Finding the pressure at which CS2 (rutile) reaches a target lattice parameter c

We want the pressure at which CS2 (rutile) has a lattice parameter c of 5.587 Å. A tolerance of 0.009 Å is allowed. The runs use r2SCAN+rVV10 in the unnamed code. The available settings are 0, 0.5, 1, 1.5 and 2 GPa. No other values can be run.

Starting at 0 GPa gives 5.780 Å. So far the value is too high. Physics helps here: pressure usually shortens the lattice parameters. The next run therefore uses 0.5 GPa and gives 5.710 Å. Draw a straight line through the last two points. It hits the target near 1.38 GPa. The next run is at 1.5 GPa and gives 5.611 Å. Not far enough yet. The next run goes on to 2 GPa. It gives 5.568 Å. The neighbours 1.5 GPa and 2 GPa enclose the target of 5.587 Å. Still, neither result is within the tolerance. The best available setting is 2 GPa, with 5.568 Å. A linear estimate places the target at roughly 1.78 GPa.